The volume per atom of C (P6_3/mmc) as a function of biaxial strain in the (0001) plane: locating a target value

At what biaxial strain in the (0001) plane does the volume per atom of C (P6_3/mmc) reach 8.86 Å³, to within 0.03 Å³? We answer this with LDA calculations in CP2K 2026.2. Since calculations could be done at 0, +1, +2 and +3 % only, the question must be answered among these values.

Starting at 0 %, we find 8.50 Å³. +2 % is the next choice: the value is too low, and stretching a crystal usually gives it more volume. It yields 8.88 Å³. This is within the tolerance, so the search ends here.